At what biaxial strain in the (0001) plane is the band gap of Ga2TeSe (R3m) equal to 1.033 eV, within 0.020 eV? We settle this with HSE06@PBE calculations in GPAW 26.7.0. For the structures, we relied on a prior relaxation with PBE+D3(BJ). In this set of calculations, runs are possible at -2.25, -1.5, -0.75 and 0 % and nowhere in between.

Our first calculation is at 0 %, and it gives 0.737 eV.

We started at the edge of the range and landed too low. From here the search can only go one way, so we try -1.5 %. This gives 1.020 eV.

This is within the tolerance, and no further runs are needed.